### Search among crystals of three elements for a crystal with a set effective hole mass

It is to be found which of 11 crystals of three elements reaches an effective hole mass of 0.686 mₑ to within 0.060 mₑ. For this, SCAN calculations in GPAW 26.7.0 are run on one candidate at a time. All calculations were performed on structures previously relaxed with r2SCAN.

The following table lists the minimum direct gap of the candidates, taken from earlier calculations.

| candidate | structure | minimum direct gap (eV) |
|---|---|---|
| Hf2TiO6 | P-3m1 | 2.40 |
| GaAlN2 | P3m1 | 3.46 |
| PbTiO3 | cubic perovskite | 2.02 |
| LuAlO3 | P6_3/mmc | 4.51 |
| Zr3SiO8 | Immm | 3.04 |
| ScAgS2 | P3m1 | 2.29 |
| KS3Br | R3m | 1.97 |
| Al5AsP4 | Cm | 2.14 |
| ZnCdO2 | P3m1 | 0.33 |
| Ga5AsP4 | Cm | 1.96 |
| CsPbI3 | cubic perovskite | 1.56 |

Earlier results for crystals of three elements show that those with a larger minimum direct gap mostly have a larger effective hole mass. This trend is used to guide the choice of candidates.

A first calculation was made for Zr3SiO8, giving 1.735 mₑ. The last result lies above the target, which points to a crystal with a smaller minimum direct gap. Ga5AsP4, at 1.96 eV, produces 0.203 mₑ. Drawing a straight line through the last two results gives a minimum direct gap of about 2.30 eV for the target. Among those left, ScAgS2 (2.29 eV) is nearest, and it yielded 0.486 mₑ. A straight line through the last two results puts the target at a minimum direct gap of about 2.52 eV. Of the remaining candidates, Hf2TiO6 comes nearest (2.40 eV), and it gave 0.691 mₑ. Since this crystal meets the target, it is taken as the result of the search, which required four runs.